The search concerns which of 10 crystals of space group I-4m2 that contain phosphorus has a density of 6.7 g/cm³ to within 0.1 g/cm³. Candidates are evaluated one by one using PBEsol in VASP.

Known values of the mean atomic mass are given for all candidates in the following table.

```
candidate    mean atomic mass (u)
Al5AsP2N2                    30.0
Al2InP2N                     40.8
Ga2InBi2P                   117.2
AlSb2AsP2                    67.9
Lu2VPO8                      46.7
Al3Ga2In2P7                  47.6
Ga3PN2                       44.7
CaNiCuP2                     44.9
Ga2InSbP2                    73.0
Al5In2P7                     41.5
```

The choice of candidates is guided by earlier results for crystals of space group I-4m2 that contain phosphorus, in which those with a higher mean atomic mass mostly show a higher density.

A value of 3.1 g/cm³ is obtained for Al5AsP2N2, the first candidate. As the result is too low, Ga2InBi2P is calculated next, its mean atomic mass of 117.2 u being higher. It yields 6.7 g/cm³. This crystal is therefore the one sought, and the search was ended after two runs.